# Matching a set ionisation energy within a group of films that contain potassium

Which of 12 films that contain potassium has an ionisation energy of 8.053 eV, within 0.200 eV? The ionisation energy is calculated for one candidate at a time, with PBE0@PBE in GPAW 26.7.0. The crystal structures had been relaxed with PBEsol before these calculations.

The following table shows the band gap for each candidate, taken from earlier calculations.

| candidate | crystal structure | film | band gap (eV) |
|---|---|---|---|
| K2SeBr2O5(11-20) | – | 12 Å, Se at the surface | 4.18 |
| K2Sn2SbAs(10-10) | – | 7 Å, Sb at the surface | 1.40 |
| K2PtCl6(110) | Fm-3m | 13.7 Å | 3.94 |
| KMgSb(10-10) | P6_3mc | 8.3 Å | 1.96 |
| K2SiF6(110) | Fm-3m | 5.7 Å | 9.66 |
| CsKBr2(11-20) | – | 7 Å, Cs at the surface | 5.70 |
| K2PtH4(100) | I4/mmm | 8.5 Å | 4.66 |
| CsK3Na2Br6(11-20) | – | 7 Å, Na at the surface | 5.72 |
| CsK3Tl2Br6(11-20) | – | 7 Å, Tl at the surface | 5.10 |
| KCl(001) | rock salt | 9.3 Å | 6.98 |
| KBrO3(11-20) | – | 12 Å, O at the surface | 6.30 |
| CsRb2K3Br6(11-20) | – | 7 Å, Rb at the surface | 5.74 |

The search was guided by earlier results for films that contain potassium. In these, the ionisation energy is mostly higher where the band gap is larger. The first calculation, for CsK3Tl2Br6(11-20), gives 6.776 eV. This is too low. A crystal with a larger band gap is next. This is KBrO3(11-20), with a band gap of 6.30 eV. It gives 7.938 eV. This crystal is therefore the one sought.